GaInN2 (R-3m): finding the pressure that gives the wanted mean nearest-neighbour distance

The task: find the pressure at which GaInN2 (R-3m) has a mean nearest-neighbour distance of 2.2340 Å, within 0.0030 Å. We use optB88-vdW in SIESTA for each run. Only a fixed set of settings can be run: 0, 4, 8 and 16 GPa.

First run: at 16 GPa, we get 2.1736 Å. The last value was too low. Since pressure usually brings the atoms closer together, the right move is toward 4 GPa. The result there is 2.2154 Å.

From the last two runs, a linear estimate puts the target at about -1.3 GPa. We take 0 GPa, the closest available. It gives 2.2327 Å. That is within the tolerance, so the search stops here.